### InN (wurtzite): band gap as a function of share of In replaced by Ga

Calculations with PBE, performed in CP2K 2026.2, were used to establish at which share of In replaced by Ga the band gap of InN (wurtzite) came to 0.6 eV within a tolerance of 0.1 eV. Structural relaxation had been carried out separately, with PBEsol, prior to these calculations. Runs were possible only at the following settings: 0, 50, 83.3 and 100 %.

The search began at 100 %, where the result was 1.9 eV. Because the opening run sat at an extreme of the range and its result exceeded the target, the search continued from the one side left open. Setting 83.3 % was tried next and yielded 1.4 eV. A linear estimate from the last two runs placed the target near 57 %. The run was made at the closest available setting, 50 %, and gave 0.6 eV. This met the target of 0.6 eV within the tolerance, and no further runs were made.